### Finding the biaxial strain in the (001) plane that gives SiGe3 (P2_1/m) a wanted density

At which biaxial strain in the (001) plane does SiGe3 (P2_1/m) have a density of 4.494 g/cm³, within 0.004 g/cm³? We answer this question with CHGNet 0.3.0 calculations in the chgnet package. The calculations are possible at -2, -1, 0, +1 and +2 % and at no other setting.

The first run, at −2 %, gives 4.516 g/cm³.
So far the result is too high. We know that stretching a crystal usually lowers its density. This points to 0 %, which yields 4.470 g/cm³.
From a linear estimate based on the last two runs, we expect the target near −1.0 %. We run at −1 %, the closest available setting, and obtain 4.495 g/cm³.
Since the value is within the tolerance, the search ends.